For Ba2SrO3 (Cmcm), the change in volume per atom is to be brought to -4.03 %, within 0.30 %, by choice of pressure. Each run is a calculation with PET-OMat-S in UPET. The set of settings for which results can be obtained is limited to 1.5, 3, 4.5 and 6 GPa.

At 4.5 GPa, the first run yields -5.59 %. Too low. To find the direction, a second run follows at 6 GPa, with the result -7.11 %. From the last two runs, a straight line puts the target near 3.0 GPa. Taking the closest setting, 3 GPa, gives -3.94 %. This meets the target -4.03 % within the tolerance. The search ends, having taken three runs.